The question here is which of 12 films with (11-20) faces has a surface energy of 1.6 J/m², within 0.1 J/m². The surface energy was calculated with PBEsol in Quantum ESPRESSO, for one candidate at a time.

Earlier calculations give the mean nearest-neighbour distance of every candidate. These values are collected in the table below.

| candidate | crystal structure | film | mean nearest-neighbour distance (Å) |
|---|---|---|---|
| TiO(11-20) | WC type | 4.2 Å | 2.03 |
| CdTe(11-20) | wurtzite | 9.2 Å | 2.77 |
| GaIn4SbAs4(11-20) | R3m | 4.3 Å | 2.56 |
| TiNbCN(11-20) | P3m1 | 5.9 Å | 2.03 |
| Sc2V(11-20) | P-6m2 | 7.0 Å | 2.76 |
| Hf2AgN3(11-20) | R-3m | 9.8 Å | 2.04 |
| AgRu(11-20) | R-3m | 8.1 Å | 2.58 |
| IrRu(11-20) | R-3m | 8.1 Å | 2.57 |
| Nb2CoCuSn2(11-20) | P3m1 | 8.7 Å | 2.52 |
| In5As3P2(11-20) | R3m | 8.5 Å | 2.57 |
| NiGe(11-20) | R-3m | 8.4 Å | 2.39 |
| TiNbC(11-20) | P3m1 | 6.1 Å | 2.06 |

Earlier results for films with (11-20) faces show that those with a larger mean nearest-neighbour distance mostly have a lower surface energy. We use this to guide the choice of candidates. The first candidate is AgRu(11-20), whose surface energy comes out as 1.8 J/m². Too high a value calls for a larger mean nearest-neighbour distance. The next candidate is Sc2V(11-20), at 2.76 Å, and it gives 1.6 J/m². This crystal is the one we were looking for, and the search ends here.